The question addressed here is what biaxial strain in the (0001) plane gives IrSn (NiAs type) a density of 13.21 g/cm³, to within 0.02 g/cm³. Each step is a calculation with PET-OMat-S, carried out in UPET. The available settings are limited to -1.6, -0.8, 0, +0.8 and +1.6 %.

At -0.8 %, the starting point, the result is 13.09 g/cm³. The value so far is too low. Since stretching a crystal usually lowers its density, the next run used -1.6 %, which gave 13.22 g/cm³. The value is accepted, being within the tolerance, and the search ends.